# Finding the biaxial strain in the (001) plane that gives TaNbAs2 (Imm2) a chosen volume per atom

Using PET-OMat-S in UPET, we look for the biaxial strain in the (001) plane at which the volume per atom of TaNbAs2 (Imm2) equals 17.54 Å³ to within 0.04 Å³. Keep in mind that calculations can be run only at -2.4, -1.2, 0, +1.2 and +2.4 %, so the answer has to be one of these settings.

We start at 0 % and obtain 17.75 Å³. The result so far is too high, and stretching a crystal usually gives it more volume. On that basis the search continues with −1.2 %, which returns 17.54 Å³. This is within the tolerance, so the search ends here.